**Which of the crystals that contain selenium has the wanted longitudinal speed of sound**

The task is to find, among 10 crystals that contain selenium, one with a longitudinal speed of sound of 3.58 km/s, within 0.08 km/s. Candidates are calculated one by one with r2SCAN+D3(BJ)-ATM in the unnamed code.

For guidance, here is the known mean atomic mass of each candidate:

| candidate | structure | mean atomic mass (u) |
|---|---|---|
| MgZnSeS | P3m1 | 50 |
| BaLi2GeSe4 | I-42m | 67 |
| BaAg2GeSe4 | I222 | 93 |
| InSe | rock salt | 97 |
| MgCdSeS | P3m1 | 62 |
| BaLiAgGeSe4 | I-4 | 80 |
| Mg2SeS | P-4m2 | 40 |
| Mg3ZnCd2Se3S3 | P31m | 58 |
| RuSe2 | Pa-3 | 86 |
| Zn2SeS | P-4m2 | 60 |

For crystals that contain selenium, mean atomic mass and longitudinal speed of sound mostly move in opposite directions in earlier results. A higher mean atomic mass thus points to a lower longitudinal speed of sound. This rule is limited to crystals that contain selenium.

First comes Zn2SeS. The calculated longitudinal speed of sound is 4.94 km/s. This is too high. The next candidate should have a higher mean atomic mass. RuSe2, at 86 u, gives 6.01 km/s. The result for RuSe2 moved away from the target, against the rule of thumb. So the mean atomic mass is not all that counts. The search continues. Since the result is too high, the next choice is InSe, with a higher mean atomic mass of 97 u. The calculation gives 3.54 km/s. The result matches the target within the tolerance. The search ends with this crystal after three runs.